Using the unnamed code with r2SCAN, 14 crystals that contain oxygen are screened one at a time for a Debye temperature of 538 K, within 20 K.

For each candidate, the volume per atom is already known from earlier calculations:

```json
[
  {"candidate": "Y3AlO6 (R3)", "volume per atom (Å³)": 12.6},
  {"candidate": "K2TaSbO6 (Fm-3m)", "volume per atom (Å³)": 12.5},
  {"candidate": "ZnAl2O4 (spinel)", "volume per atom (Å³)": 9.4},
  {"candidate": "ThGeO4 (I4_1/amd)", "volume per atom (Å³)": 14.4},
  {"candidate": "Lu2O3 (P-4m2)", "volume per atom (Å³)": 14.6},
  {"candidate": "RuPbO3 (cubic perovskite)", "volume per atom (Å³)": 12.4},
  {"candidate": "TiNiO3 (R-3)", "volume per atom (Å³)": 10.0},
  {"candidate": "MgIn2O4 (spinel)", "volume per atom (Å³)": 12.8},
  {"candidate": "Sc7Ga5Ge6O30 (P1)", "volume per atom (Å³)": 12.0},
  {"candidate": "Zr2TeSO2 (P2_1)", "volume per atom (Å³)": 17.2},
  {"candidate": "ScNbO4 (P2/c)", "volume per atom (Å³)": 11.6},
  {"candidate": "Al3GaO6 (R3)", "volume per atom (Å³)": 8.8},
  {"candidate": "IrRuO4 (I4_1md)", "volume per atom (Å³)": 10.5},
  {"candidate": "GaCuO2 (P6_3/mmc)", "volume per atom (Å³)": 10.9}
]
```

Earlier results for crystals that contain oxygen show that those with a larger volume per atom mostly have a lower Debye temperature. This guides the choice of candidates. A first calculation for K2TaSbO6 returns 648 K. The value is above target. A larger volume per atom should help, so ThGeO4 (volume per atom 14.4 Å³) was run next and gives 387 K. On a linear estimate, the target corresponds to a volume per atom of about 13.3 Å³. Running MgIn2O4, the closest remaining candidate at 12.8 Å³, gives 473 K. Next, Y3AlO6, picked for its smaller volume per atom of 12.6 Å³ because the last value was too low. It returns 539 K. That matches the target of 538 K, and the search ends after four runs.